**Which of the crystals that contain lanthanum has the wanted minimum direct gap**

Out of 11 crystals that contain lanthanum, I wanted one whose minimum direct gap came to 2.8 eV within 0.1 eV. I ran r2SCAN+rVV10 calculations in VASP, one candidate after another. The structures were not relaxed in these runs, as that had already been done with r2SCAN. Each candidate's mean atomic mass was known in advance and is given here.

```
candidate           mean atomic mass (u)
LaCuSeO (P4/nmm)                   74.36
La2AlBiO6 (C2/m)                   60.98
KLaZr2O6 (I-42m)                   45.64
La2LuAl3O9 (Cmmm)                  45.18
La2LuAlO6 (C2/m)                   57.58
CsLaSn2O6 (P4/mmm)                 60.52
La2HfS2N2 (P-6m2)                  78.35
LaSO (Cmce)                        62.32
KLaHfTiO6 (F-43m)                  50.04
LaZrNO2 (Imma)                     55.23
KLaTi2O6 (P4/mmm)                  36.97
```

In earlier results for crystals that contain lanthanum, the minimum direct gap was mostly smaller when the mean atomic mass was higher, which I used to pick the next candidate. The first candidate was La2HfS2N2, and its minimum direct gap came out as 0.4 eV. Too low, so I moved to a lower mean atomic mass and tried LaZrNO2, whose mean atomic mass is 55.23 u. The result was 2.3 eV. From a linear estimate based on the last two results, the target corresponded to a mean atomic mass of roughly 49.15 u. The closest remaining candidate was KLaHfTiO6, at 50.04 u, which gave 2.8 eV. Since that was close enough to 2.8 eV, this crystal was the one sought.